The question for this entry: at which pressure does the lattice parameter a of K3Sb (Fm-3m) reach 7.879 Å, within 0.020 Å? We answer it with LDA calculations in the unnamed plane-wave code. Runs are possible only at 0, 1, 2, 3 and 4 GPa.

Starting point: 0 GPa, which gives 8.190 Å.

The value so far is too high. Since pressure usually shortens the lattice parameters, the next setting to try is 2 GPa, which gives 7.935 Å.

We moved in the right direction, just not far enough. The next run is at 3 GPa, further on, and gives 7.838 Å.

The search ends without a match. The target of 7.879 Å lies between the results for 2 GPa and 3 GPa, which are neighbouring settings, but neither result is within the tolerance. The closer one is 3 GPa, with 7.838 Å. A straight line between the two results reaches the target at about 2.6 GPa.